We want the pressure at which BeTe (zinc blende) has a longitudinal speed of sound of 4.850 km/s, to within 0.020 km/s, and we find it with PET-OMAD-S calculations in UPET. Only 0, 2, 4 and 6 GPa are available as settings for the runs.

We start at 0 GPa and get 4.620 km/s. The opening run sat at one end of the range of settings, and its value was too low. With only one direction left to explore, we move to 2 GPa, which produces 4.751 km/s.

The last two runs, joined by a straight line, reach the target at roughly 3.5 GPa. So the next run is at 4 GPa, the nearest setting available, giving 4.859 km/s. That is within the tolerance, so the search ends here after three runs.